The volume per atom of K2SiF6 (Fm-3m) should reach 14.773 Å³, within 0.020 Å³. The biaxial strain in the (001) plane needed for this is found by r2SCAN calculations in the unnamed plane-wave code. Runs can be made at 0, +0.75, +1.5 and +2.25 % and at no other settings.

At 0 %, the first run yields 14.414 Å³. The value so far is too low. Since stretching a crystal usually gives it more volume, the next setting is +1.5 %, which gives 14.652 Å³. A linear estimate from the last two runs gives about +2.26 %. The closest setting available is +2.25 %, which yields 14.771 Å³. This satisfies the target within tolerance, and the search ends.